# Looking through mercury-doped crystals for a crystal with a given change in volume per atom

Using MACE 0.3.16 with MACE-MPA-0+D3(BJ), we go through 17 mercury-doped crystals, one at a time, to find a change in volume per atom of 2.69 % within 0.20 %. Earlier work has given us the distance to the site's neighbours for all candidates, shown in the following table.

| candidate | crystal structure | defect | mean distance to neighbours (Å) |
|---|---|---|---|
| AlAgS2 | P3m1 | Hg-doped, cell of 36 atoms | 2.803 |
| ZnSnTe2 | R3m | Hg-doped, cell of 28 atoms | 2.792 |
| Ga4In2AsP5 | Cm | Hg-doped, cell of 24 atoms | 2.521 |
| GaInO3 | R32 | Hg-doped, cell of 40 atoms | 2.351 |
| ZnAl2O4 | spinel | Hg-doped, cell of 28 atoms | 2.230 |
| GaInAs2 | R3m | Hg-doped, cell of 28 atoms | 2.609 |
| Ga2Tl2TeSe3 | P3m1 | Hg-doped, cell of 32 atoms | 2.671 |
| GaS | P6_3/mmc | Hg-doped, cell of 32 atoms | 2.556 |
| AlGaBAs3 | C222_1 | Hg-doped, cell of 24 atoms | 2.560 |
| ZnCd7Se8 | P3m1 | Hg-doped, cell of 48 atoms | 2.670 |
| AlGa2In3P6 | P3m1 | Hg-doped, cell of 36 atoms | 2.572 |
| ScAlN2 | R-3m | Hg-doped, cell of 32 atoms | 2.273 |
| GaIn3Te2Se2 | P3m1 | Hg-doped, cell of 32 atoms | 2.839 |
| CsKScAgCl6 | F-43m | Hg-doped, cell of 40 atoms | 2.733 |
| Sb2Se3 | Pnma | Hg-doped, cell of 40 atoms | 2.712 |
| Sc3AlGa2N6 | P3m1 | Hg-doped, cell of 36 atoms | 2.368 |
| InP | zinc blende | Hg-doped, cell of 32 atoms | 2.567 |

Among mercury-doped crystals, a larger distance to the site's neighbours has mostly gone with a smaller change in volume per atom in earlier results, which helps us decide what to try.

For Hg-doped Sc3AlGa2N6, the first candidate, we obtain 1.91 %. Since the result is below the target, we pick a crystal with a smaller distance to the site's neighbours, namely Hg-doped ScAlN2 (2.273 Å). It gives 4.05 %. A linear estimate from the last two results points to a distance to the site's neighbours near 2.333 Å. Among those left, Hg-doped GaInO3 is closest with 2.351 Å, and its result is 2.64 %. That meets the target of 2.69 %, and this crystal is the one we were after.